Determination of the share of O replaced by S at which WO3 (ReO3 type) reaches a target density

This search determines the share of O replaced by S that brings the density of WO3 (ReO3 type) to 5.5 g/cm³, within 0.1 g/cm³. Calculations use LDA and are performed in SIESTA 5.4.2. Runs are available only at the following settings: 0, 33.3, 66.7, 83.3 and 100 %.

The initial calculation at 0 % yields 7.1 g/cm³. Run 1 was made at an extreme setting, and its result was too high. The search therefore continues on one side only, with 66.7 %. Result: 5.5 g/cm³. At 66.7 %, with 5.5 g/cm³, the condition is fulfilled, and the search ends after two runs.